**Searching among crystals of space group C2 for a given band gap**

The task is to find, among 9 crystals of space group C2, a crystal whose band gap is 0.69 eV, with a tolerance of 0.10 eV. Each candidate is calculated in turn using r2SCAN in the unnamed code.

The table below gives the mean atomic mass of each candidate, which is known in advance.

| candidate | mean atomic mass (u) |
|---|---|
| Si5Ge7 | 54.07 |
| Mg2Cd2HgTeSe4 | 91.75 |
| HfNbCN | 74.35 |
| Li2In2SeS3 | 52.33 |
| Ga3InB2P6 | 44.29 |
| Pd5PtC2 | 93.90 |
| Li2Ga2SeS3 | 41.06 |
| Ga2CuAgTe2Se2 | 90.50 |
| Sc2BiSbS4 | 68.61 |

The choice is guided by earlier results for crystals of space group C2, in which those with a higher mean atomic mass mostly have a smaller band gap.

The search begins with Pd5PtC2, for which the calculation gives 0.00 eV.

That is too low, so the next candidate is a crystal with a lower mean atomic mass: HfNbCN, whose mean atomic mass is 74.35 u. It gives 0.00 eV.

Since the value falls short of the target, the next candidate should have a lower mean atomic mass. This is Sc2BiSbS4, at 68.61 u, which yields 0.00 eV.

As the result lies below the target, the next choice is Si5Ge7, with a lower mean atomic mass of 54.07 u. It gives 0.75 eV.

This crystal meets the requirement, and the search is complete.